## Locating a specified longitudinal speed of sound among crystals of space group C2/m

Among 10 crystals of space group C2/m, the search looks for one with a longitudinal speed of sound of 4.6 km/s, within 0.1 km/s. Each candidate is calculated separately with PBEsol in the unnamed code. The table below collects the volume per atom of all candidates, as obtained in earlier calculations.

| candidate | volume per atom (Å³) |
|---|---|
| Nb3WO8 | 11.47 |
| La2SeNF | 21.44 |
| CaCu2Sn2 | 20.67 |
| Sr4MnPdO6 | 14.50 |
| Zn6Se5S | 17.88 |
| W3Mo5N8 | 9.84 |
| Y2InCu3O6 | 14.64 |
| CdSn5S6 | 23.17 |
| CrWSi4 | 12.55 |
| ZrHf2TiN4 | 11.05 |

Among crystals of space group C2/m, a larger volume per atom mostly goes with a lower longitudinal speed of sound, according to earlier results. This guides the choice of candidates.

1. For La2SeNF, the first candidate, the result is 4.1 km/s.
2. The result is too low, so the next candidate has a smaller volume per atom: CaCu2Sn2, with 20.67 Å³. It gives 4.1 km/s.
3. Too low. The next candidate, Zn6Se5S, has a smaller volume per atom of 17.88 Å³ and gives 4.7 km/s.

This crystal is the one that was looked for, and the search ends after three runs.